**Finding the right biaxial strain in the (001) plane for a target mean nearest-neighbour distance in CsF (rock salt)**

For CsF (rock salt), I searched for the biaxial strain in the (001) plane that sets its mean nearest-neighbour distance to 2.973 Å, within 0.003 Å, using rev-vdW-DF2 in CP2K 2026.2. I could only run the calculations at 0, +1.5, +3 and +4.5 %, so the answer has to come from those settings.

I began with +3 %, which gives 2.991 Å. Too high, but a single run does not show which way the value moves. A second run at 0 % gives 3.026 Å. The linear estimate from the last two runs is about +4.5 %. The nearest setting I can use is +4.5 %, which gives 2.974 Å. This is within the tolerance, so the search is over.